This protocol describes a search through 11 crystals that contain phosphorus for a longitudinal speed of sound of 4.0 km/s, within 0.1 km/s. The candidates are calculated one by one with SevenNet at the SevenNet-0 level.

Each candidate is listed below with its mean atomic mass, which is known in advance.

| candidate | mean atomic mass (u) |
|---|---|
| Nb6PC5 (P-31m) | 54 |
| Al2Ga3InP6 (P3m1) | 47 |
| Li3LaSbP (P3m1) | 52 |
| AlGaPt10P2 (Pmmm) | 151 |
| Nb4AsP3 (C2) | 67 |
| Al4AsP3 (R-3m) | 34 |
| GaBP2 (R3m) | 36 |
| MgGeAsP (I2_12_12_1) | 51 |
| Al3BAs2P2 (Pm) | 38 |
| LiNi6P4 (P-6m2) | 44 |
| Al3P2N (P3m1) | 26 |

The choice is guided by earlier results for crystals that contain phosphorus. In those, crystals with a higher mean atomic mass mostly show a lower longitudinal speed of sound. We begin with Al3BAs2P2. Result: 6.3 km/s. The value exceeds the target. A candidate with a higher mean atomic mass is Nb4AsP3 (67 u), and its result is 6.1 km/s. Since we are above the target, we move to a higher mean atomic mass. AlGaPt10P2, at 151 u, gives 4.0 km/s. This value matches the target of 4.0 km/s, so the crystal is the one sought, and we stop here.